Biaxial strain in the (001) plane as a means to set the strain normal to the plane of CrWN2 (Pmm2)

Using Quantum ESPRESSO 7.5 with PBEsol, we search for the biaxial strain in the (001) plane that brings the strain normal to the plane of CrWN2 (Pmm2) to −0.85 % within 0.10 %. Calculations are available only at -1.6, -0.8, +0.8 and +1.6 %.

We begin at +0.8 % and obtain −0.46 %.

Because a crystal that is stretched in a plane usually gets thinner across it, a value that is too high points to +1.6 %. It gives −0.91 %. This satisfies the tolerance, and the search is complete after two runs.